We search 8 crystals of space group Cmmm for a density of states near the Fermi level of 0.33 states/eV per atom. The tolerance is 0.01 states/eV per atom. Candidates are calculated one after the other with MS2 in VASP. Structural relaxation was done separately, with r2SCAN.

The table lists the mean atomic mass of each candidate, which is already known.

| candidate | mean atomic mass (u) |
|---|---|
| HfMo2N | 96.1 |
| Al4NiPt2Ru | 82.2 |
| Zr3HfN4 | 63.5 |
| HfW2N | 140.0 |
| VCoO4 | 29.0 |
| HfTi2N | 72.1 |
| ZrHf2NbN4 | 74.6 |
| Ta2Se5 | 108.1 |

For crystals of space group Cmmm, mean atomic mass and density of states near the Fermi level mostly rise together in earlier results. A higher mean atomic mass therefore suggests a higher density of states near the Fermi level. We start with HfW2N. It gives 0.70 states/eV per atom. Too high, so a crystal with a lower mean atomic mass is tried: ZrHf2NbN4, at 74.6 u, which gives 0.37 states/eV per atom. A linear estimate from the last two results points to a mean atomic mass near 66.7 u. The closest remaining candidate is Zr3HfN4 (63.5 u). Its result is 0.33 states/eV per atom. The result is close enough to 0.33 states/eV per atom, so this is the crystal looked for.